The thickness of a film with (101) faces at which the minimum direct gap of PtS (P4_2/mmc) reaches 0.679 eV, within 0.006 eV, was sought by calculations at the r2SCAN level with GPAW 26.7.0. Calculations can be performed only at the following settings: 9, 12.1, 15.1 and 18.1 Å.

Initially, 9 Å was used, and 0.799 eV was obtained. A value above the target was obtained in the first run, which used a setting at one end of the range. The search is therefore continued on the one remaining side, with 12.1 Å. The result is 0.786 eV. The target was approached but not reached. The setting was therefore advanced to 15.1 Å, which gave 0.706 eV. The direction of the last step was correct, but a larger change was required. At 18.1 Å, 0.682 eV was obtained. This lies within the tolerance, and the search is ended.